**Choosing the strain along [100] under uniaxial stress to tune the uniaxial stress of Pb2TeS (P4/mmm)**

Using GPAW 26.7.0 and PBE, we sought the strain along [100] under uniaxial stress at which the uniaxial stress of Pb2TeS (P4/mmm) comes to 0.63 GPa, with a tolerance of 0.08 GPa. No setting other than -1.5, -0.75, +0.75 and +1.5 % can be run.

Starting at -0.75 %, we obtain -0.40 GPa. The current value is too low. More stretching needs more tensile stress, so +1.5 % is the next choice, and it gives 0.78 GPa. The results at -0.75 % and +1.5 % enclose the target. At +0.75 %, between them, we get 0.39 GPa. The target of 0.63 GPa falls between the results for +0.75 % and +1.5 %, two adjacent settings, and neither result is within tolerance. So no setting fits. The closest is +1.5 % (0.78 GPa), and a straight line between the two meets the target at roughly +1.21 %.